We calculate the volume per atom of ScInCu2O4 (P-3m1) with PET-OMat-S in UPET 0.3.1 at several values of the biaxial strain in the (11-20) plane until it equals 13.861 Å³ within 0.020 Å³. The search is restricted to the settings -0.75, 0, +0.75 and +1.5 %.

At 0 %: 13.636 Å³. Stretching a crystal usually gives it more volume. With the value too low, the search moves to +0.75 %, which gives 13.748 Å³. Drawing a straight line through the last two results gives roughly +1.51 %. The closest setting, +1.5 %, yields 13.864 Å³. The target of 13.861 Å³ is met within the tolerance, and the search stops here.

The runs are listed below in the order in which they were made.

| strain (%) | volume per atom (Å³) |
|---|---|
| 0 | 13.636 |
| 0.75 | 13.748 |
| 1.5 | 13.864 |